Calculations with PBE in PySCF 2.15.1 are used to find at which biaxial strain in the (100) plane the minimum direct gap of AlTlSe2 (I4/mcm) comes to 0.50 eV, within 0.01 eV. Before these calculations, all structures had been relaxed with PBEsol. Only the settings 0, +0.75, +1.5 and +2.25 % can be used.

At 0 %, the first run gives 0.39 eV.

The first run was at an end of the available range, and the result came out too low. This leaves settings on one side only. The next choice is +1.5 %, which gives 0.46 eV.

A straight line through the last two runs reaches the target at about +2.36 %. The nearest available setting is +2.25 %. It gives 0.50 eV.

This is within the tolerance, so the search ends.